Search among 9 crystals that contain indium for a band gap of 0.381 eV within 0.060 eV, calculating one candidate at a time with r2SCAN+D3(BJ) in GPAW. Relaxation of the structures was done earlier, with PBEsol. Mean atomic mass is known for all candidates and listed here:

| candidate | mean atomic mass (u) |
|---|---|
| Ga2InAs2P (I-4m2) | 72.5 |
| AlIn2SbAs4 (P3m1) | 84.8 |
| Ga3InN4 (Cm) | 47.5 |
| In6PN5 (Cm) | 65.8 |
| Al2InN3 (I-4m2) | 35.1 |
| AlGaIn2As4 (P3m1) | 78.3 |
| In4As3P (Pmm2) | 89.4 |
| RbCaInP2 (P-4m2) | 60.5 |
| InP (wurtzite) | 72.9 |

In earlier results for crystals that contain indium, the band gap is mostly smaller when the mean atomic mass is higher. This is used to pick candidates.

Start with RbCaInP2. Its band gap is 1.171 eV.

To bring the result down, AlIn2SbAs4 was tried, having a higher mean atomic mass of 84.8 u. It gives 0.000 eV.

By a straight line through the last two points, the target lies near 76.9 u in mean atomic mass. AlGaIn2As4 (78.3 u) is nearest and gives 0.374 eV.

That meets the target. The search ends with this crystal after three runs.